This section searches 12 films with (100) faces for one with a minimum direct gap of 1.573 eV to within 0.200 eV, calculating the minimum direct gap of each candidate in turn with r2SCAN in VASP 6.6.1.

Earlier calculations give the following values of the mean nearest-neighbour distance for the candidates.

| candidate | crystal structure | film | mean nearest-neighbour distance (Å) |
|---|---|---|---|
| ZrHfO4(100) | Cmmm | 6.8 Å | 1.99 |
| BaCdSbF(100) | P4/nmm | 9.1 Å | 2.70 |
| CaSO4(100) | Cmcm | 10.5 Å | 1.62 |
| Al2AsP(100) | Pmn2_1 | 7.9 Å | 2.35 |
| KMgBi(100) | P4/nmm | 12.2 Å | 3.14 |
| HfTiO4(100) | Pmma | 3.9 Å | 1.90 |
| In3SbAsP(100) | Imm2 | 6.5 Å | 2.64 |
| LaZnSbO(100) | P4/nmm | 6.3 Å | 2.46 |
| Al5AsP4(100) | Imm2 | 7.8 Å | 2.34 |
| GeSnO4(100) | I-4m2 | 5.9 Å | 1.88 |
| CdHg4Te5(100) | I-4m2 | 4.6 Å | 2.77 |
| InAlN2(100) | Pna2_1 | 8.6 Å | 1.89 |

In earlier results for films with (100) faces, mean nearest-neighbour distance and minimum direct gap mostly move in opposite directions, with a larger mean nearest-neighbour distance corresponding to a smaller minimum direct gap. Candidates are chosen accordingly. First, CaSO4(100) is calculated, giving 6.542 eV. The value is above the target. The next candidate, CdHg4Te5(100), has a larger mean nearest-neighbour distance (2.77 Å) and gives 1.599 eV. This meets the target within the tolerance, and the search among the crystals ends here.